We want to find the biaxial strain in the (001) plane at which LiInSn2O6 (Pmm2) has a density of 5.57 g/cm³, to within 0.01 g/cm³. The calculations are done with PBEsol in VASP. No settings other than -1.5, -1, -0.5 and 0 % can be used for a run.

Run 1 is made at -1 %. Result: 5.54 g/cm³.
Known from physics: stretching a crystal usually lowers its density. With the current value too low, the search moves to -1.5 % and obtains 5.57 g/cm³.
This lies within the tolerance around the target of 5.57 g/cm³, so the search ends after two runs.